Tuning the formation energy of TaNb3P4 (Cm) by share of Nb replaced by V

The question is at which share of Nb replaced by V the formation energy of TaNb3P4 (Cm) reaches −1.085 eV/atom, within 0.008 eV/atom. Calculations with PBEsol in VASP answer it. Only the settings 0, 33.3, 66.7 and 100 % are available for runs.

A first calculation at 33.3 % yields −1.017 eV/atom. This is too high. One run does not show which way to go. A second run at 100 % gives −0.928 eV/atom. The value moved away from the target. A run at 0 %, on the other side, is made next. Its result is −1.085 eV/atom. This value counts as a match for the target of −1.085 eV/atom. The search ends here.